### A search among crystals of space group Imm2 that contain antimony for a wanted density

The task is to find, among 15 crystals of space group Imm2 that contain antimony, one whose density equals 5.67 g/cm³ within 0.02 g/cm³. Calculations with LDA in SIESTA are done one candidate at a time. Below, the candidates appear with their known mean atomic mass.

| candidate | mean atomic mass (u) |
|---|---|
| Ga3In2Sb3P2 | 87 |
| Ga5Sb3P2 | 78 |
| In5Sb3P2 | 100 |
| In3SbAs2 | 103 |
| AlGaInSb3 | 96 |
| BaSr3BiSb | 122 |
| Ba2Sr2BiSb | 130 |
| Al2In6Sb2As5P | 87 |
| Ba3SrBiSb | 138 |
| GaIn2BiSb2 | 125 |
| GaIn2Sb2As | 103 |
| Ga4InSb3P2 | 82 |
| Al2GaSb3 | 81 |
| AlIn4Sb3P2 | 91 |
| Ga3Sb2As | 88 |

Earlier results for crystals of space group Imm2 that contain antimony show a pattern. Those with a higher mean atomic mass mostly have a higher density. This guides the choice of candidates.

The search starts with AlIn4Sb3P2, which gives 5.22 g/cm³. The result lies below the target. We therefore turn to a crystal with a higher mean atomic mass: BaSr3BiSb, at 122 u. Its value is 5.57 g/cm³. Drawing a straight line through the last two points, we expect the target at a mean atomic mass of roughly 131 u. We take Ba2Sr2BiSb (130 u), the nearest remaining. The result is 5.68 g/cm³. The search is complete after three runs. This is the crystal sought.